Aim: find the biaxial strain in the (100) plane at which the mean nearest-neighbour distance of Zr2Se3S (Cm) reaches 2.590 Å, within 0.001 Å. Calculations with LDA in SIESTA answer this. Runs are possible only at -0.5, 0, +0.5 and +1 %.

The search starts at 0 %. The result is 2.593 Å.
The value is too high. We know that stretching a crystal usually moves its atoms apart. So we move to -0.5 %. The result is 2.590 Å.
The setting -0.5 % gives 2.590 Å, which meets the target. The search used two runs.